To find the biaxial strain in the (0001) plane that gives AlGaO3 (R3c) an in-plane stress of 7.5 GPa within 0.8 GPa, I ran a series of MACE-MPA-0 calculations with MACE 0.3.16. I could run the calculations only at the following settings: -1.6, -0.8, +0.8 and +1.6 %.

The starting point was +0.8 %, where the value came out as 3.9 GPa. It is known that more stretching needs more tensile stress. Because the current value was too low, this pointed to +1.6 % as the next setting, and the run there gave 7.5 GPa. Since this value lies within the tolerance, no further runs were needed, and the search took two runs in total.